To see at which strain along [100] under uniaxial stress Ge3SnO8 (C2/m) attains a transverse strain of 0.320 %, within 0.060 %, we run a sequence of calculations with PBEsol in VASP. We should keep in mind that runs can only be made at the following settings: -2, -1, +1 and +2 %.

At +2 %, the starting point, the result is -0.638 %. The value so far is too low. Since a crystal that is stretched in one direction usually shrinks across it, the next setting should lie on the side this indicates, and so we take -1 %, which gives 0.351 %. That meets the tolerance, and we can stop after two runs. Between the runs, by interpolation, precisely 0.320 % corresponds to about -0.91 %.